We look for a crystal with a mean nearest-neighbour distance of 2.6757 Å, give or take 0.0200 Å, among 10 crystals that contain tellurium. The calculations use PBE+D3(BJ) in the unnamed code and are done for one candidate at a time.

We already know the mean atomic mass of all candidates:

| candidate | mean atomic mass (u) |
|---|---|
| Bi3SbTe6 (Pm) | 151.4 |
| In8TeSe6S (R3m) | 97.0 |
| ZrHfTe2Se2 (Cm) | 113.8 |
| BiPTe2 (P3m1) | 123.8 |
| GaSbTe2Se (R3m) | 105.1 |
| LaTe2 (P6_3/mmc) | 131.4 |
| Sn2TeSe3 (P3m1) | 100.3 |
| Ga3Te2Se (Cm) | 90.6 |
| Ge2TeSeS2 (P3m1) | 69.3 |
| CaAsTe3 (R-3) | 99.6 |

Among crystals that contain tellurium, a higher mean atomic mass mostly goes with a larger mean nearest-neighbour distance, according to earlier results. This helps us choose the next candidate. A calculation for ZrHfTe2Se2 comes first and yields 2.7354 Å. Too high. We therefore choose GaSbTe2Se, whose mean atomic mass is lower (105.1 u), and find 2.8433 Å. Contrary to the rule of thumb, GaSbTe2Se takes us further from the target. Other factors besides the mean atomic mass must play a role, and we carry on. Since the value is too high, we look for a lower mean atomic mass. Ga3Te2Se, at 90.6 u, gives 2.5209 Å. From a straight line through the last two results we estimate a mean atomic mass of 97.6 u. The nearest candidate left is In8TeSe6S, with 97.0 u, giving 2.6465 Å. The linear estimate from the last two results is a mean atomic mass of about 98.5 u. We take CaAsTe3, whose mean atomic mass of 99.6 u is nearest, and obtain 2.6835 Å. This is the crystal we were looking for, so the search ends after five runs.